### Finding the pressure that gives Rh (fcc) a chosen lattice parameter a

This search asks which pressure gives Rh (fcc) a lattice parameter a of 3.7424 Å, with a tolerance of 0.0030 Å. The answer comes from a series of calculations with PBEsol in the unnamed plane-wave code. Only 0, 5, 10 and 15 GPa are available as settings for the runs, and any answer must be chosen from among them.

The first run is made at 0 GPa and gives a value of 3.7803 Å. Since the result so far is too high and since pressure usually shortens the lattice parameters, the sensible next step is 10 GPa. Running it gives 3.7411 Å. This is close enough to 3.7424 Å to count as a match, so no further runs are needed. In total we made two runs. Interpolating between the calculated points, we estimate that the value would be exactly 3.7424 Å at roughly 9.67 GPa.